We look for a crystal among 10 crystals of two elements whose band gap is 2.800 eV, to within 0.100 eV. Each candidate is calculated in turn with r2SCAN, using VASP. The crystal structures used here had been relaxed beforehand with LDA. Known values of the mean atomic mass for the candidates are collected in this table.

```
candidate	mean atomic mass (u)
BaGd (CsCl type)	147.29
PtGe (Pnma)	133.86
PbC (R-3m)	109.61
SrS (rock salt)	59.84
CdSb (Pbca)	117.09
ZrO2 (P2_1/c)	41.07
Na2S (antifluorite)	26.01
In3Rh (P4_2/mnm)	111.84
Au3Sn (P-6m2)	177.41
InAs (zinc blende)	94.87
```

Since earlier results for crystals of two elements show that a higher mean atomic mass mostly goes with a smaller band gap, the mean atomic mass serves as a guide in this search.

For CdSb, the first crystal calculated, the result is 0.412 eV. Since the value is too low, the next candidate is ZrO2, with a lower mean atomic mass of 41.07 u. Its result is 4.186 eV. From a linear estimate through the last two results, the target lies near a mean atomic mass of 68.99 u. The closest remaining candidate is SrS, at 59.84 u, which gives 2.751 eV. Since this is within the tolerance of the target, no further crystals need to be examined.